This section describes a search among 11 crystals of three elements for a volume per atom of 21.78 Å³, within a tolerance of 0.50 Å³. Each candidate was calculated in turn with RPBE as implemented in GPAW.

The mean atomic mass of every candidate is known in advance and is listed below.

```
candidate     structure  mean atomic mass (u)
Pb2TeSe            P3m1                   155
AlInP2             P3m1                    51
AlB3N4            P-43m                    14
HfTiO4            I-4m2                    48
AlGa2P3           I-4m2                    43
HfPtSi     half-Heusler                   134
Al4Co3Ru          Im-3m                    48
Y2SO2             P-3m1                    48
Al6CoRh           P-6m2                    40
InAlN2             P3m1                    42
TaWSi4           P4/mmm                    80
```

Among crystals of three elements, a higher mean atomic mass mostly goes with a larger volume per atom, according to earlier results. This guides which candidate to try next. We started with InAlN2, which gives 13.52 Å³. Too low a value calls for a higher mean atomic mass. The next candidate is AlInP2, at 51 u, and it gives 24.03 Å³. Too high a value calls for a lower mean atomic mass. The next candidate is AlGa2P3, at 43 u, and it gives 21.66 Å³. This crystal is the one we were looking for, and the search ends here.